## Volume per atom of LiGa2Pd (Heusler) and the pressure required for a given value

Calculations with r2SCAN in GPAW are carried out at several values of the pressure until the volume per atom of LiGa2Pd (Heusler) lies within 0.1 Å³ of 13.1 Å³. Calculations are available at the following settings only: 0, 5, 10 and 15 GPa.

At 0 GPa, the starting point, the result is 14.2 Å³. The search has so far produced a value that is too high. Because pressure lowers the volume per atom, it proceeds to 5 GPa, where the result is 13.6 Å³. Linear estimation from the last two runs suggests 9.2 GPa. Taking the nearest available setting, 10 GPa, one obtains 13.1 Å³. The result meets the target within the tolerance, and the search stops here, after three runs.